### Screening crystals of space group Pm by minimum direct gap

The search is for a crystal among 13 crystals of space group Pm whose minimum direct gap is 1.3 eV, within 0.1 eV. Candidates are calculated one at a time with PBEsol in SIESTA. Relaxation of the crystal structures had been done with r2SCAN before the present calculations.

The following table gives the known mean atomic mass of every candidate.

| candidate | mean atomic mass (u) |
|---|---|
| Si3Ge2SnN8 | 32.88 |
| Sc2AlIn3N6 | 45.45 |
| HfSi3Ge2N8 | 37.15 |
| TaNbV2O10 | 38.27 |
| TaNbSb2O10 | 48.38 |
| Nb2SbPO10 | 35.61 |
| In3BN4 | 51.41 |
| Hf2SiPbO8 | 60.02 |
| ScIn3N4 | 55.68 |
| ZnGa2In2CdO8 | 48.20 |
| ZrHfGe2O8 | 45.25 |
| Si3GeSn2N8 | 36.17 |
| AlIn3N4 | 53.43 |

For crystals of space group Pm, previous results indicate that the minimum direct gap is mostly smaller where the mean atomic mass is higher. The search uses this to select candidates.

The calculation for the first candidate, Si3GeSn2N8, yields 2.2 eV.

The result is too high. The next candidate therefore has a higher mean atomic mass: ZrHfGe2O8, at 45.25 u, which gives 3.9 eV.

Against the rule of thumb, ZrHfGe2O8 moved the value away from the target. The mean atomic mass alone does not decide the result, and the search continues. To bring the value down, a crystal with a higher mean atomic mass is needed. Hf2SiPbO8, with 60.02 u, gives 1.3 eV.

With this result the search is complete after three runs, and this crystal is the one sought.